Determination of the biaxial strain in the (0001) plane at which W2TeSeS2 (P3m1) attains a target density

Target: a density of 8.900 g/cm³ (tolerance 0.020 g/cm³) for W2TeSeS2 (P3m1), adjusted through the biaxial strain in the (0001) plane. Method: r2SCAN+D3(BJ), VASP 6.6.1. Within this data set, the setting takes the values -3, -2, -1 and 0 % only.

At 0 %, the first calculation yields 8.752 g/cm³.

The result is too low. The side of the next step is fixed by the fact that stretching a crystal usually lowers its density, and the run at -1 % gave 8.894 g/cm³. The deviation from the target of 8.900 g/cm³ is within the tolerance, and the search ends after two runs.